The task is to find the share of Sb replaced by As at which Al5InSb6 (Pm) has a lattice parameter c of 10.656 Å, to within 0.040 Å. Each run uses PBEsol in VASP 6.6.1. Runs can only be done at 0, 16.7, 66.7, 83.3 and 100 %. Nothing in between is available.

We start at 100 % and obtain 9.949 Å. Run 1 was at an end of the available range. The value was too low. The search continues on the one remaining side. Setting 66.7 % gives 10.238 Å. A straight line through the two latest runs crosses the target at about 19 %. The run at 16.7 %, nearest to this, gives 10.631 Å. This lies within the tolerance, and the search ends.